The question: which of 12 crystals that contain indium has a band gap of 1.2 eV, within 0.1 eV? The band gap is calculated with LDA in GPAW, for one candidate at a time. Structural relaxation was done first, with PBEsol, not with the method used for the values here. The mean atomic mass is already known for every candidate. It is listed below.

```
candidate       structure  mean atomic mass (u)
GaInSbAs              R3m                  95.3
Ga2In3N5               Cm                  55.4
Al2GaInN4              Pm                  36.8
InS                  Pnnm                  73.4
Al2InBSb4            Pmm2                  83.3
AlInAs2               R3m                  72.9
Na2In3AgS6           C2/m                  57.6
In2GeSnO6              R3                  51.7
In4SbAs2P              Pm                  95.2
ScInN2               P3m1                  46.9
Zr3In2Pb3N2         P-4m2                 115.3
AlGa3In2Sb3As3         P1                  88.0
```

We use a rule from earlier results for crystals that contain indium. A higher mean atomic mass usually comes with a smaller band gap. This guides the choice. We begin with Al2GaInN4. It gives 1.7 eV. That is too high. So we pick a crystal with a higher mean atomic mass: Ga2In3N5, whose mean atomic mass is 55.4 u. It gives 0.2 eV. The last two results, joined by a straight line, point to a mean atomic mass of roughly 43.0 u. Next: ScInN2 (46.9 u), result 1.2 eV. This is the crystal we were looking for.